The task is to set the strain along [001] under uniaxial stress so that the uniaxial stress of BaSrNiWO6 (F-43m) is 2.040 GPa, give or take 0.300 GPa. We use PBEsol calculations in VASP 6.6.1. The runs are limited to -1.6, -0.8, +0.8 and +1.6 %.

At +0.8 %, the first run gives 1.423 GPa.

The result was too low, so the setting had to change. From physics, more stretching needs more tensile stress. This points to +1.6 %, which gave 2.719 GPa. The settings +0.8 % and +1.6 % are neighbours. The target of 2.040 GPa lies between their results. Neither result is within the tolerance. The closest one is +0.8 %, with 1.423 GPa. A straight line between the two results reaches the target at about +1.18 %.